Finding the pressure that gives Mg3SnO (Pm-3m) a wanted shortest interatomic distance

Here we search for the pressure that gives Mg3SnO (Pm-3m) a shortest interatomic distance of 2.192 Å, within 0.004 Å, using PBEsol in the unnamed plane-wave code. The choice is limited to -2, -1, 0, 0.3, 0.7, 1.5, 3, 5, 7.5 and 10 GPa, the only settings at which runs can be made.

Start with 0 GPa: the result is 2.173 Å. Because pressure usually brings the atoms closer together, a value that is too low points to −1 GPa. That run gives 2.184 Å.

From the last two runs, a linear estimate puts the target at about −1.73 GPa. At −2 GPa, the nearest available setting, the result is 2.194 Å. That is close enough to the target of 2.192 Å, and we are done after three runs.

All runs described so far are collected in the following table in the order of calculation.

| pressure (GPa) | shortest distance (Å) |
|---|---|
| 0 | 2.173 |
| −1 | 2.184 |
| −2 | 2.194 |